This memo covers a search through 15 crystals that contain aluminium for a minimum direct gap of 2.63 eV, with a tolerance of 0.08 eV. I run PBEsol calculations in CP2K on one candidate at a time. I did not relax the structures in this step. They had been relaxed with PBE beforehand.

The table below gives the known mean atomic mass of each candidate.

| candidate | structure | mean atomic mass (u) |
|---|---|---|
| ScAlIn2N4 | P-42m | 45 |
| GaAlN2 | Pca2_1 | 31 |
| Ca3Al2N4 | C2/c | 26 |
| ScAlBi2O6 | P4/mmm | 59 |
| Sc2AlGa2N5 | I4mm | 33 |
| Al6GaP7 | R3m | 32 |
| LaTiAlSnO6 | F-43m | 43 |
| YAl7N8 | P3m1 | 24 |
| SrTiAl2O6 | R32 | 29 |
| CaHfAl2O6 | R32 | 37 |
| Al5Sb4As | Imm2 | 70 |
| Ba2TaAlO6 | P4/mmm | 58 |
| InAlN2 | Cm | 42 |
| NbAlO4 | P2_1 | 31 |
| Sr2TaAlO6 | P4/mmm | 48 |

Earlier results for crystals that contain aluminium show that those with a higher mean atomic mass mostly have a smaller minimum direct gap. This relation guides the choice among the candidates.

I began with Sc2AlGa2N5. Its minimum direct gap comes out as 0.30 eV.

Since the result is below the target, I picked a crystal with a lower mean atomic mass: Ca3Al2N4, at 26 u. It gives 2.44 eV.

A straight line through the last two points gives a target mean atomic mass of roughly 25 u. Among those left, YAl7N8 is closest at 24 u, and its result is 2.56 eV.

This is the crystal I was looking for, so the search ends here.